# Target band gap in crystals that contain bismuth

We calculate the band gap of 13 crystals that contain bismuth one after the other with PBE+D3(BJ) in GPAW 26.7.0, until a value lies within 0.09 eV of 0.59 eV. Values of formation energy from earlier calculations are available for all candidates and are shown in the following table.

```
candidate	structure	formation energy (eV/atom)
AlBiO3	R-3	-2.0942
Cu2BiSbS4	P2_1/m	-0.3540
YBiSe2S	R3m	-1.2329
TaBiCl8	P2	-1.2992
Y2Bi2Te3Se3	Cm	-1.0113
BiSbBr6	C2	-0.9116
Ga2BiSb	P4mm	0.0084
Bi7SbTe12	R3m	-0.2118
NbBiTe3Se	Pmn2_1	-0.2461
ScBi2SbTe6	Cm	-0.4356
BiSbS3	Pnma	-0.4539
NbBiC2	R3m	0.7638
InBi2SbTe6	Cm	-0.1955
```

Among crystals that contain bismuth, a higher formation energy has mostly gone with a smaller band gap in earlier results, and the search uses this as a guide.

The first candidate is NbBiC2, with a band gap of 0.34 eV.

Below target, so the search moves to Ga2BiSb, with a lower formation energy (0.0084 eV/atom), and obtains 0.00 eV.

Contrary to the rule of thumb, Ga2BiSb lies further from the target than the previous candidate. The formation energy evidently does not decide the outcome alone, and the search goes on. Since the value is below the target, the next candidate has a lower formation energy: ScBi2SbTe6 at −0.4356 eV/atom, giving 0.61 eV.

With this result the crystal in question is found, after three runs.